## Choice of strain along [001] under uniaxial stress for a target mean nearest-neighbour distance of AlGa3O6 (Cm)

The mean nearest-neighbour distance of AlGa3O6 (Cm) should reach 1.8894 Å, within 0.0006 Å. The strain along [001] under uniaxial stress needed for this is found by GFN1-xTB calculations in tblite. Calculations are available only at -1.5, -0.75, 0, +0.75 and +1.5 %.

The first run, at 0 %, gives 1.8844 Å. The value so far is too low. Since stretching a crystal usually moves its atoms apart, the next setting is +0.75 %, which gives 1.8871 Å. The last two runs, joined by a straight line, point to about +1.39 %. The nearest setting, +1.5 %, gives 1.8898 Å. The result meets the target of 1.8894 Å within tolerance, so the search stops here, after three runs.